Calculations with PET-OMat-S in UPET 0.3.1 were made for one candidate after another, to find among 11 crystals that contain tantalum one with a Debye temperature of 447.83 K within 10.00 K. Values of the mean nearest-neighbour distance, taken from earlier calculations, were available for all candidates and are listed below.

<table>
<tr><th>candidate</th><th>structure</th><th>mean nearest-neighbour distance (Å)</th></tr>
<tr><td>TaVP2</td><td>Imm2</td><td>2.444</td></tr>
<tr><td>Ta2CrWN2</td><td>P4mm</td><td>2.152</td></tr>
<tr><td>Ta6CN2</td><td>P-31c</td><td>2.170</td></tr>
<tr><td>TaFeSb</td><td>half-Heusler</td><td>2.578</td></tr>
<tr><td>Ta2W2Mo</td><td>Cm</td><td>2.768</td></tr>
<tr><td>TaGaPt</td><td>half-Heusler</td><td>2.625</td></tr>
<tr><td>TaV4CrO12</td><td>Cmmm</td><td>1.941</td></tr>
<tr><td>TaNb2AsP2</td><td>Cm</td><td>2.558</td></tr>
<tr><td>TaP</td><td>WC type</td><td>2.543</td></tr>
<tr><td>TaSi5C6</td><td>P3m1</td><td>1.918</td></tr>
<tr><td>TaNb3P4</td><td>Pmm2</td><td>2.548</td></tr>
</table>

Since earlier results for crystals that contain tantalum had mostly paired a larger mean nearest-neighbour distance with a lower Debye temperature, this relation was used to pick the next candidate.

1. First, TaSi5C6 was calculated, giving 764.64 K.
2. Since the value was above the target, the search moved to a larger mean nearest-neighbour distance with TaP, at 2.543 Å, which gave 441.31 K.

The result matched the target of 447.83 K within the tolerance, so this crystal was the one sought.